At which pressure does the density of BiFeO3 (R3c) reach 8.54 g/cm³, within 0.04 g/cm³? Calculations with PBE in VASP 6.6.1 answer this. The choice of setting is limited to 0, 2.5, 5, 7.5 and 10 GPa.

At 0 GPa, the first run gives 8.13 g/cm³. So far the value is too low. Since pressure raises the density, we move to 5 GPa. The result is 8.52 g/cm³. This meets the target 8.54 g/cm³. No further runs are needed.